A target effective electron mass of 0.577 mₑ, with a tolerance of 0.010 mₑ, is set for Mg3Zn2Be3S8 (C2/m). The required pressure is located by calculations with PBE in VASP. The available settings are limited to 0, 2, 4 and 8 GPa.

A first run is made at 0 GPa and gives 0.634 mₑ. 2 GPa was chosen next and gave 0.581 mₑ. It was selected because the first run, made at an extreme setting, gave a value that was too high, which leaves only the settings on one side. The tolerance is met, and the search is concluded after two runs.